We determine the biaxial strain in the (100) plane at which Hf3Ti2N5 (C2/m) has a density of 11.08 g/cm³. The tolerance is 0.02 g/cm³. Calculations use PET-OMAD-S as implemented in UPET 0.3.1. Calculations are available only at -1.5, -0.75, 0, +0.75 and +1.5 %.

At +1.5 %, the first calculation yields 10.78 g/cm³. The current result is too low. It is known that stretching a crystal usually lowers its density. This points to 0 %, which yields 10.98 g/cm³. A linear estimate from the last two runs points to about -0.75 %. We run the closest available setting, -0.75 %. This yields 11.08 g/cm³. With this result inside the tolerance, the search stops.